The aim is to find, among 9 crystals of four elements, a crystal whose formation energy equals −1.64 eV/atom to within 0.05 eV/atom. Candidates are evaluated successively by PBE calculations with VASP 6.6.1. The mean nearest-neighbour distance of each candidate, known from earlier calculations, is listed below.

| candidate | structure | mean nearest-neighbour distance (Å) |
|---|---|---|
| CoCu2AuP2 | Pmn2_1 | 2.29 |
| Nb5MoC3N3 | P3m1 | 2.19 |
| ZrTiNbN3 | P3m1 | 2.20 |
| TiIr2WO8 | Pm | 1.96 |
| Cd2Pb2Se3S | Pm | 2.89 |
| Ca6BiSbN2 | Fm-3m | 2.65 |
| TiAl2PbO6 | Imm2 | 1.94 |
| AlGa2In3As6 | P3m1 | 2.56 |
| In2CuAgSe4 | Ama2 | 2.51 |

For crystals of four elements, prior data suggest that the mean nearest-neighbour distance and the formation energy rise together: a larger mean nearest-neighbour distance mostly coincides with a higher formation energy. This relation is used to guide the search.

We begin with Nb5MoC3N3, for which the formation energy comes out as −0.69 eV/atom. The result being too high, the search proceeds to TiAl2PbO6, whose mean nearest-neighbour distance of 1.94 Å is smaller. It returns −2.44 eV/atom. A linear estimate places the target at a mean nearest-neighbour distance of about 2.05 Å. Among the candidates still available, TiIr2WO8 (1.96 Å) lies nearest and returns −1.62 eV/atom. This identifies the crystal sought, and no further candidates need to be examined.